The aim of this search is to find which of 12 crystals that contain cobalt has a density of states near the Fermi level of 1.146 states/eV per atom, within 0.030 states/eV per atom. The density of states near the Fermi level is calculated with RPBE in GPAW for one candidate at a time. Before these calculations, the structures were relaxed with a different method, PBE. For all candidates the mean atomic mass is available in advance, as shown below.

```
candidate  structure  mean atomic mass (u)
Co4SnP         P-6m2                  64.2
ZnCo3Si5        P3m1                  42.5
CoRu2      CdI2 type                  87.0
Co2TeC        Pmn2_1                  64.4
Fe4Co3Pt      P4/mmm                  74.4
CoPbSO          Cmcm                  78.5
Fe5Co3Pt2       R-3m                  84.6
VCo2Sn       Heusler                  71.9
Co2PtSi6        Immm                  53.5
Ti2Al3Co3      P-4m2                  44.2
AlCo       CsCl type                  43.0
Co2NiSi6        Immm                  38.3
```

Earlier results suggest a useful rule for crystals that contain cobalt: where the mean atomic mass is higher, the density of states near the Fermi level is mostly higher as well. The search followed this rule in choosing candidates. For Ti2Al3Co3, the first candidate, the density of states near the Fermi level is 0.975 states/eV per atom. With the result too low, Co4SnP is chosen next for its higher mean atomic mass of 64.2 u. It gives 1.041 states/eV per atom. The value falls short of the target, and the search therefore moves to a higher mean atomic mass. For VCo2Sn, with a mean atomic mass of 71.9 u, the result is 0.894 states/eV per atom. With VCo2Sn, the result moved in the direction opposite to the one suggested by the mean atomic mass. The rule of thumb is thus only approximate, and the search proceeds. Since the result lies below the target, the next candidate should have a higher mean atomic mass. This is Fe5Co3Pt2, with 84.6 u, and its calculation gives 1.143 states/eV per atom. This meets the target: Fe5Co3Pt2 has a value of 1.143 states/eV per atom, close enough to 1.146 states/eV per atom, found after four runs.